Among 12 crystals of space group P-43m, one with an estimated Vickers hardness of 14.81 GPa within 0.50 GPa is sought. Each candidate is calculated separately using PET-OMat-S+D3(BJ) in UPET. The table below lists the mean nearest-neighbour distance of each candidate, taken from earlier calculations.

```
candidate  mean nearest-neighbour distance (Å)
GaAl3As4                                  2.46
Al3InN4                                   1.94
Ga3AlAs4                                  2.46
In4Sb3P                                   2.69
SiSn3C4                                   2.02
AlIn3N4                                   2.01
In4SbP3                                   2.60
Al4AsP3                                   2.38
Ga3InSb4                                  2.69
Al4As3P                                   2.41
GaIn3Sb4                                  2.74
Si3SnC4                                   1.94
```

Among crystals of space group P-43m, a larger mean nearest-neighbour distance has mostly gone together with a lower estimated Vickers hardness in earlier results, and the choice was made accordingly.

Starting with In4Sb3P, the calculated estimated Vickers hardness is 3.03 GPa.

Because the result is too low, SiSn3C4 is calculated next, as its mean nearest-neighbour distance of 2.02 Å is smaller. It gives 15.23 GPa.

This crystal is therefore the one that was looked for.